The question in this section is which of 13 crystals that contain antimony has a mean nearest-neighbour distance of 2.2957 Å, to within 0.0400 Å. The mean nearest-neighbour distance was calculated one candidate at a time with r2SCAN+D4 in VASP.

Below is a table of the candidates with their mean atomic mass, which is already known.

| candidate | structure | mean atomic mass (u) |
|---|---|---|
| LiSbO3 | R-3 | 35 |
| AlSbO4 | I-4 | 35 |
| Sb2TeSe2 | R-3m | 106 |
| GaInSb2 | P-4m2 | 107 |
| Mg2SbS2 | P6_3/mmc | 47 |
| Mg6SbPN2 | P4/mmm | 33 |
| TmSb | rock salt | 145 |
| BiSbSe3 | R3m | 114 |
| BiSbS3 | R3m | 85 |
| Li2AgSb | F-43m | 61 |
| Bi3SbTe6 | Pm | 151 |
| BiSbTe3 | R3m | 143 |
| In4SbAs2P | R3m | 95 |

In earlier results for crystals that contain antimony, the mean atomic mass and the mean nearest-neighbour distance mostly rise together, with a higher mean atomic mass going with a larger mean nearest-neighbour distance, and this guided the choice.

I began with Mg2SbS2, which gives 2.5533 Å. The value is above the target, so the next candidate has a lower mean atomic mass. This is Mg6SbPN2 (33 u), which gives 2.2737 Å. This lies close enough to the target of 2.2957 Å, so the search ended with this crystal after two runs.